Films that contain niobium: selection by density of states near the Fermi level

Calculations with PBEsol in VASP 6.6.1, made for one candidate at a time, are used to identify which of 13 films that contain niobium has a density of states near the Fermi level of 0.26 states/eV per atom, within 0.04 states/eV per atom.

For each candidate, the mean nearest-neighbour distance is known from earlier calculations and is given here.

```
candidate        crystal structure                    film  mean nearest-neighbour distance (Å)
Nb2SnS(010)                   Imm2                   3.5 Å                               2.5352
NbFeO4(100)                   Cmmm                  13.0 Å                               1.9052
NbWSi4(100)                   Cmmm                   9.1 Å                               2.5789
NbW4(010)                     Fmmm                   9.0 Å                               2.6919
TiNbMo2(010)                  Imm2                   6.6 Å                               2.6395
NbSi3C4(11-20)                 R3m                   7.8 Å                               1.8610
TiNb3CN3(11-20)                R3m                   4.6 Å                               2.0836
NbW2MoSi8(010)                Cmmm                   7.9 Å                               2.5237
Y2Nb2AuPd(110)                   –  9 Å, Au at the surface                               2.7322
Nb2AsP(100)                   Imm2                   8.4 Å                               2.4797
TiNbAlC(11-20)               P-3m1                   7.7 Å                               2.2447
Hf2NbN3(001)                  Immm                  19.0 Å                               2.1911
NbCrC(100)                  P4/nmm                   7.7 Å                               2.0032
```

Earlier results for films that contain niobium show that those with a larger mean nearest-neighbour distance mostly have a higher density of states near the Fermi level, and this guides the choice.

The search starts with Nb2SnS(010), whose density of states near the Fermi level is found to be 0.96 states/eV per atom.

Too high a result leads to NbSi3C4(11-20), a candidate with a smaller mean nearest-neighbour distance (1.8610 Å). The calculation gives 0.21 states/eV per atom.

A straight line through the last two results places the target at a mean nearest-neighbour distance of about 1.9059 Å. Of the remaining candidates, NbFeO4(100) comes closest (1.9052 Å), and it gives 0.47 states/eV per atom.

The search ended without a match. Based on the results gathered and the rule that guided the search, the wanted crystal was expected to have a mean nearest-neighbour distance between 1.8610 Å and 1.9052 Å, yet none of the untried candidates fell within that range. The closest result was that of NbSi3C4(11-20), at 0.21 states/eV per atom.